This section looks for one among 12 crystals that contain barium with a volume per atom of 25.1 Å³, within 1.0 Å³. Candidates are calculated one at a time with PBE in VASP.

The table lists each candidate with its mean atomic mass, which is already known.

| candidate | structure | mean atomic mass (u) |
|---|---|---|
| BaO3 | Cu3Au type | 46.33 |
| Ba4Er | Pm-3m | 143.32 |
| BaZr2O5 | P4/mmm | 49.97 |
| BaBi | R-3m | 173.16 |
| Ba4Nb | Pm-3m | 128.45 |
| BaB3 | Cu3Au type | 42.44 |
| Cs2BaOs2 | P-3m1 | 156.72 |
| BaTiO3 | Cmmm | 46.64 |
| Ba3Ta | Cu3Au type | 148.24 |
| Ba2AlO | P4/mmm | 79.41 |
| BaW2 | cubic Laves | 168.34 |
| BaH | I4/mmm | 69.17 |

Earlier results for crystals that contain barium show that those with a higher mean atomic mass mostly have a larger volume per atom. This guides the choice.

The search begins with BaBi, which gives 41.0 Å³.

The result is too high. The next candidate is Ba4Nb, with a lower mean atomic mass of 128.45 u. It gives 50.4 Å³.

The result for Ba4Nb moved away from the target. This goes against the rule of thumb. So the mean atomic mass is not all that counts. The search goes on. With the value too high, the next candidate is BaO3, with a lower mean atomic mass (46.33 u). It yields 16.3 Å³.

A straight line through the last two results puts the target at a mean atomic mass of about 67.52 u. Of the candidates left, BaH comes nearest, at 69.17 u. It gives 24.9 Å³.

This crystal fits. Four runs were made in all.